The goal is a minimum direct gap of 3.8 eV, within 0.1 eV, and the candidates are 12 crystals of space group Cm that contain nitrogen. Calculations with LDA in SIESTA are done for one candidate at a time. The crystal structures had been relaxed with PBE before these calculations were run.

The known mean atomic mass of all candidates is listed below.

| candidate | mean atomic mass (u) |
|---|---|
| Y2GaBN4 | 39 |
| GaIn2BN4 | 46 |
| GaInN2 | 53 |
| Ga3InN4 | 48 |
| YAlIn2N4 | 50 |
| Sc2AlIn3N6 | 45 |
| GaAl3N4 | 26 |
| Al2Ga3In3N8 | 45 |
| YSc2In2N5 | 48 |
| Al2GaInN4 | 37 |
| YSc2AlN4 | 33 |
| ScAl3N4 | 23 |

Among crystals of space group Cm that contain nitrogen, a higher mean atomic mass has mostly gone together with a smaller minimum direct gap in earlier results, and the search uses this to choose the next candidate. First, YSc2In2N5 is calculated, giving 1.3 eV. This is too low, so the next candidate has a lower mean atomic mass: GaAl3N4, whose mean atomic mass is 26 u. It gives 3.5 eV. A straight line through the last two results puts the target at a mean atomic mass of about 23 u. Of the candidates left, ScAl3N4 comes nearest, at 23 u, and it gives 3.8 eV. This crystal meets the requirement, and the search ends here.